Here is how I found the biaxial strain in the (0001) plane at which GaAlN2 (P3m1) has a mean nearest-neighbour distance of 1.9204 Å, to within 0.0020 Å. All runs were done with PET-OMAD-S in UPET. Bear in mind that the calculations can be set up at -3, -1.5, 0, +1.5 and +3 % and at no other settings.

At -3 %, the first calculation came out at 1.8841 Å.

The value so far was too low, and since stretching a crystal usually moves its atoms apart, the next setting had to lie on the side that corrects this. I chose 0 %, which gave 1.9108 Å.

A straight line through the last two runs reaches the target at about +1.1 %, and the nearest setting available is +1.5 %, which gave 1.9217 Å.

Since this lies within the tolerance, the search was complete after three runs.